# Finding a crystal with a given Debye temperature among crystals that contain nickel

The aim was to find, among 9 crystals that contain nickel, one whose Debye temperature is 330.31 K to within 5.00 K, calculating candidates one after another with MACE-MPA-0 in MACE 0.3.16. The mean atomic mass, already known for every candidate, is listed below.

\begin{tabular}{lr}
\hline
candidate & mean atomic mass (u) \\
\hline
Ni5Sn (R32) & 69 \\
Mn2FeNi4Pt (P4mm) & 74 \\
MnCo5NiPt (Immm) & 75 \\
Fe3Ni8Rh (C2/m) & 62 \\
Zr2Ni2SiGe (Pmn2\_1) & 67 \\
GdCo3Ni2 (Cmmm) & 75 \\
Fe2Ni3Au3 (P-4m2) & 110 \\
NiCu5O8 (R-3m) & 36 \\
NiPtSiGe (Pm) & 89 \\
\hline
\end{tabular}

Earlier results for crystals that contain nickel show that those with a higher mean atomic mass mostly have a lower Debye temperature, which guides the choice among these candidates. We started with NiCu5O8, which gives 393.44 K. This is too high, so we turned to a crystal with a higher mean atomic mass: Fe3Ni8Rh, whose mean atomic mass is 62 u, gives 491.69 K. The outcome for Fe3Ni8Rh runs against the rule of thumb, showing that the mean atomic mass does not account for everything. The search continued. Since the result is too high, we chose Fe2Ni3Au3, whose mean atomic mass is higher at 110 u, and obtained 275.36 K. Too low, so a lower mean atomic mass was needed next. NiPtSiGe, with a mean atomic mass of 89 u, yields 332.74 K. This is within the tolerance, so the crystal sought has been found after four runs.